## Identifying one of the crystals that contain copper with a specified bulk modulus

Target for this search: a bulk modulus of 142.6 GPa, within 3.0 GPa, among 16 crystals that contain copper. The candidates are calculated one by one with EAM in LAMMPS.

From previous calculations, the following values of the mean nearest-neighbour distance are known for the candidates.

| candidate | mean nearest-neighbour distance (Å) |
|---|---|
| TiAlCu (Imma) | 2.6552 |
| FeCu (R-3m) | 2.5534 |
| Ni3Cu5 (P2/m) | 2.5101 |
| Co2NiCu (P2/m) | 2.5090 |
| FeCu3 (P4/mmm) | 2.5497 |
| CoNi5Cu2 (Pm) | 2.4893 |
| CoNi2Cu2 (R-3m) | 2.5030 |
| Ti3Al2Cu (P2/m) | 2.7813 |
| CoNiCuPt (P4mm) | 2.5213 |
| Ti2Al3Cu (Cm) | 2.7715 |
| AlCuAg (P3m1) | 2.7158 |
| CoNi4Cu (Cm) | 2.4867 |
| AlFeCu3Pd3 (P-4m2) | 2.6601 |
| Al3Cu4 (C2/m) | 2.5778 |
| CoCuAu (P3m1) | 2.5886 |
| Co2Ni2CuPd3 (Pmm2) | 2.5614 |

Previous results for crystals that contain copper point to an opposing tendency, namely that a larger mean nearest-neighbour distance mostly accompanies a lower bulk modulus. This informs the choice.

The search began with Al3Cu4. Its bulk modulus came out as 147.8 GPa.

The result exceeds the target. The next candidate is therefore CoCuAu, whose mean nearest-neighbour distance is larger at 2.5886 Å. Its result was 146.6 GPa.

The value lies above the target. The next calculation was for TiAlCu, which has a larger mean nearest-neighbour distance (2.6552 Å), and the result was 91.0 GPa.

After three runs, no crystal meeting the condition has been found. The results and the search rule together place the mean nearest-neighbour distance of the wanted crystal between 2.5886 Å and 2.6552 Å, a range that no remaining candidate occupies. Nearest to the target of 142.6 GPa was CoCuAu, with 146.6 GPa.